The candidates are 8 crystals that contain gallium. The goal is an electronic permittivity of 6.6, within 0.2. We calculate the electronic permittivity of one candidate after another, with r2SCAN+D3(BJ) in the unnamed plane-wave code. All structures had been relaxed with r2SCAN first. That is a different method from the one used here. The table below gives the minimum direct gap for each candidate. The values come from earlier calculations.

| candidate | structure | minimum direct gap (eV) |
|---|---|---|
| Al3GaO6 | R-3 | 5.8 |
| GaAgSiSe4 | I-4 | 2.3 |
| GaAuSiSe4 | I-4 | 1.6 |
| Al2GaInO6 | Cm | 3.2 |
| NbGa2SbO8 | Cm | 3.4 |
| LiGaSiSe4 | I-4 | 3.2 |
| GaCuSiSe4 | I-4 | 1.9 |
| TaNbGa2O8 | P2 | 3.9 |

Earlier results for crystals that contain gallium show that a larger minimum direct gap mostly goes with a lower electronic permittivity. We use this to choose. Al2GaInO6 is calculated first. Its electronic permittivity is 3.6. Too low. Next is GaAuSiSe4, whose minimum direct gap is smaller (1.6 eV). The result is 7.9. Draw a straight line through the last two results. It meets the target at a minimum direct gap of about 2.1 eV. So we try GaAgSiSe4, whose minimum direct gap is 2.3 eV. It gives 6.5. This is the crystal we were looking for.